**Finding the strain along a shortest lattice vector under uniaxial stress that gives Sb2S3 (single layer) a target electron affinity**

Target: an electron affinity of 4.55 eV for Sb2S3 (single layer), within 0.01 eV. Setting varied: strain along a shortest lattice vector under uniaxial stress. Each run is calculated with LDA in PySCF 2.15.1. A prior relaxation with r2SCAN provided the crystal structures for these calculations. The workflow accepts -1.6, -0.8, 0, +0.8 and +1.6 % as settings and no others.

The initial run is made at 0 % and gives 4.42 eV. Too low, but a single run cannot show which way to move. The second run, at +1.6 %, yields 4.55 eV. With this result inside the tolerance, the workflow finishes after two runs.